Which of 15 crystals that contain gallium has a band gap of 3.90 eV, within 0.20 eV, is determined by calculating the band gap of one candidate at a time with HSE06 in VASP. The calculations used structures previously relaxed with PBEsol.

The candidates and their known mean atomic mass are listed below.

```
candidate               mean atomic mass (u)
Ga3InSb4 (P-43m)                         101
Ga4InP5 (R3m)                             55
ScGaCu2O4 (P312)                          38
Sc2GaInO6 (P-6m2)                         37
Ga3As2P (Pmn2_1)                          65
Al3GaB2N6 (P1)                            21
Al4Ga2P5N (P3m1)                          35
GaSbAs2 (Pm)                              85
Ti2GaCuS6 (R3)                            42
Lu3GaN4 (Pm-3m)                           81
YAlGaN3 (Cm)                              38
YGa2InN4 (P-42m)                          50
Ga2CdS4 (spinel)                          54
ScGa2In3Cu6O12 (P-31m)                    46
GaBSbAs (P3m1)                            69
```

For crystals that contain gallium, earlier results indicate that the band gap is mostly smaller where the mean atomic mass is higher. This trend is used to select the next candidate. The search begins with GaSbAs2, which gives 0.15 eV. Since the value falls short of the target, the search moves to a lower mean atomic mass and takes Sc2GaInO6 (37 u). Its result is 3.98 eV. The result agrees with the target of 3.90 eV within the tolerance, and this crystal is therefore the one that was sought.